# A crystal with a chosen minimum optical phonon frequency among crystals of space group P2_1

The task is to find which of 11 crystals of space group P2_1 has a minimum optical phonon frequency of 100.0 cm⁻¹, to within 3.0 cm⁻¹. We work through the candidates one by one. The calculations use SevenNet-0 in SevenNet.

Earlier calculations give the volume per atom for each candidate. They are listed in the table below.

```
candidate  volume per atom (Å³)
Re2SiGe                    14.5
GaFe2Sb                    14.5
CoRuSi2                    12.1
Mn2AlSb                    15.0
CrMoSi2                    13.5
PdRuGe2                    15.2
TiSiO4                     18.7
YAlGaN3                    13.1
FeNiSiGe                   11.9
SiCO4                      11.1
CoRuSn2                    16.9
```

For crystals of space group P2_1, earlier results show that the volume per atom and the minimum optical phonon frequency mostly move in opposite ways. So a larger volume per atom points to a lower minimum optical phonon frequency. I chose candidates with this in mind. We start with YAlGaN3. The result is 127.2 cm⁻¹. This is too high. So we pick a crystal with a larger volume per atom: PdRuGe2, with 15.2 Å³. It gives 54.4 cm⁻¹. From the last two results, a straight line suggests a volume per atom near 13.9 Å³. We take CrMoSi2, whose volume per atom is 13.5 Å³. The result is 99.5 cm⁻¹. CrMoSi2 gives 99.5 cm⁻¹, which is close enough to 100.0 cm⁻¹. The search is finished after three runs.